This section searches 12 crystals of space group Cmme for a density of 14.6 g/cm³, with a tolerance of 0.5 g/cm³. Each candidate is calculated in turn with PBE using SIESTA 5.4.2. The candidates and their known mean atomic mass are listed in the table below.

```
candidate  mean atomic mass (u)
AuPt                        196
AgW                         146
Cd3AsP                       89
Mg3AsP                       36
WMo                         140
TiAlW4                      135
ScGeSbTe4                   107
TiWSi4                       57
Mg3SbP                       45
AgMo                        102
TaWSi4                       80
ScGeSbSe4                    79
```

Within crystals of space group Cmme, earlier results link a higher mean atomic mass to a higher density in most cases. The candidates are chosen accordingly.

The calculation for Mg3AsP, taken first, yields 2.5 g/cm³. Because the result is too low, WMo is calculated next. Its mean atomic mass of 140 u is higher, and it yields 14.5 g/cm³. With this result the search for a crystal matching 14.6 g/cm³ is complete.